**Tuning the surface energy of VWN2 (Imm2) by thickness of a film with (100) faces**

For VWN2 (Imm2), we search for the thickness of a film with (100) faces that gives a surface energy of 2.558 J/m² within 0.005 J/m². The runs use PBE in VASP 6.6.1. Calculations are available only at 4.2, 5.7, 7.1 and 8.5 Å.

Run one uses 8.5 Å and gives 2.511 J/m².

The search began at an end of the available settings. That result falls short of the target. The next candidate is 7.1 Å, on the only side left. It yields 2.559 J/m². This value is close enough to 2.558 J/m². The search is complete after two runs.